I wanted to find out which of 15 crystals of two elements had a density of 6.87 g/cm³, within 0.30 g/cm³. The candidates were calculated one at a time with SevenNet-l3i5 in SevenNet.

Before the search began, the mean atomic mass of each candidate was known. It is given below.

| candidate | mean atomic mass (u) |
|---|---|
| GaAs (NiAs type) | 72.32 |
| Mo3Ge (Pm-3n) | 90.12 |
| NbO2 (I4_1/amd) | 41.63 |
| CaC2 (I4/mmm) | 21.37 |
| VGa3 (Pm-3n) | 65.03 |
| LaSb (rock salt) | 130.34 |
| ZrTa (Cmmm) | 136.09 |
| Nb3Si (Pm-3n) | 76.70 |
| Ni3S2 (R32) | 48.04 |
| CrPb2 (P6_222) | 155.47 |
| GeO2 (P6_422) | 34.88 |
| GeO2 (Ima2) | 34.88 |
| InPd (CsCl type) | 110.62 |
| Fe3Pt (R-3m) | 90.65 |
| AgPb3 (Fm-3m) | 182.37 |

Earlier results showed a trend for crystals of two elements: those with a higher mean atomic mass mostly had a higher density. This guided which candidate was tried. First, InPd was calculated, giving a density of 10.14 g/cm³. Because the result was too high, the search turned to a lower mean atomic mass. VGa3, with a mean atomic mass of 65.03 u, gave 6.80 g/cm³. This crystal was therefore the one sought, found after two runs.